# Candidates among crystals that contain zinc for a required formation energy

To find which of 12 crystals that contain zinc has a formation energy of −0.439 eV/atom within 0.100 eV/atom, calculations with MACE-MPA-0 in MACE 0.3.16 were carried out candidate by candidate. Values of the volume per atom, obtained in earlier calculations, are available for all candidates and are listed below.

```
candidate             volume per atom (Å³)
CaZn5O6 (P31m)                       13.18
Zn2HgS3 (I2_12_12_1)                 20.07
K4ZnAsP (R3m)                        35.73
Zn3CdSe4 (Pm)                        25.29
Mg3ZnO4 (C2/m)                        9.76
HfZnSi2O7 (C2)                       11.92
MgZn3Cd2O6 (Cm)                      13.75
HfZnCu2Se4 (I-42m)                   23.67
ZnAlCuAs2 (Pmmm)                     20.68
Zn6CdO7 (R3m)                        13.00
Mg6ZnGeSe8 (C2/m)                    21.03
ZnSe3C (R-3c)                        21.62
```

Earlier results for crystals that contain zinc show that those with a larger volume per atom mostly have a higher formation energy. This relation was used to guide the choice of candidates. First, ZnSe3C was calculated, yielding a formation energy of 0.230 eV/atom. Too high a result led to the choice of a crystal with a smaller volume per atom, namely MgZn3Cd2O6 (13.75 Å³), which yielded −1.608 eV/atom. By a linear estimate from the two latest results, the target corresponds to a volume per atom of about 18.76 Å³. The closest remaining candidate, Zn2HgS3 at 20.07 Å³, yielded −0.412 eV/atom. This crystal is thus the one that was looked for, and no further candidates were calculated.